### Finding a target shear modulus among crystals of space group Pm that contain nitrogen

Which of 13 crystals of space group Pm that contain nitrogen has a shear modulus of 138.43 GPa, within 4.00 GPa? We calculate the shear modulus for one candidate at a time with PET-OMat-S in UPET.

The table below collects the formation energy of the candidates from earlier calculations.

| candidate | formation energy (eV/atom) |
|---|---|
| AlGa5N6 | −0.67 |
| AlGaSbN | −0.22 |
| TaNbVCN2 | −0.71 |
| AlGaPN | −0.46 |
| Zn6WTeN8 | −0.05 |
| Si3Sn3N8 | −0.33 |
| Ga2In2As3N | −0.09 |
| ScZnAlSnN4 | −0.73 |
| Sc5Al3N8 | −1.63 |
| Al4PN3 | −1.02 |
| YScAl2N4 | −1.38 |
| AlGaAsN | −0.42 |
| Al2Ga4P3N3 | −0.45 |

Among crystals of space group Pm that contain nitrogen, a higher formation energy mostly goes with a lower shear modulus, according to earlier results. The search uses this to choose among the candidates. A calculation on Si3Sn3N8 opens the search and returns 56.86 GPa. This is too low, so the next candidate has a lower formation energy: YScAl2N4, at −1.38 eV/atom. It gives 50.77 GPa. The result for YScAl2N4 moves away from the target, against the rule of thumb, so the formation energy does not decide the outcome alone. The search continues. To bring the result up toward the target, we choose a lower formation energy: Sc5Al3N8 with −1.63 eV/atom, giving 142.04 GPa. This crystal is the one the search looks for, so the search ends here.